# Which of the crystals that contain tungsten has the wanted density of states near the Fermi level

The task is to find a crystal with a density of states near the Fermi level of 0.66 states/eV per atom, within 0.02 states/eV per atom, among 12 crystals that contain tungsten. Calculations run one by one with WC in Quantum ESPRESSO.

Candidates and their known mean atomic mass:

| candidate | structure | mean atomic mass (u) |
|---|---|---|
| WO2 | P4_2/mnm | 72 |
| Ti2WSi6 | C222 | 50 |
| WMoSi4 | P4/mmm | 65 |
| WC | zinc blende | 98 |
| WP | wurtzite | 107 |
| WSi2 | P6/mmm | 80 |
| ZrWN | P4/nmm | 96 |
| WMoSiC | P3m1 | 80 |
| ZrWN | P3m1 | 96 |
| NbWSiC | P3m1 | 79 |
| TaWSiC | P3m1 | 101 |
| WAs | wurtzite | 129 |

The search relies on earlier results for crystals that contain tungsten. In these, the density of states near the Fermi level is mostly higher where the mean atomic mass is higher.

1. WMoSi4 is calculated first. It gives 0.09 states/eV per atom.
2. That is too low. Next comes a crystal with a higher mean atomic mass: WP, at 107 u. It gives 0.66 states/eV per atom.

This is the crystal the search was for. The search ends.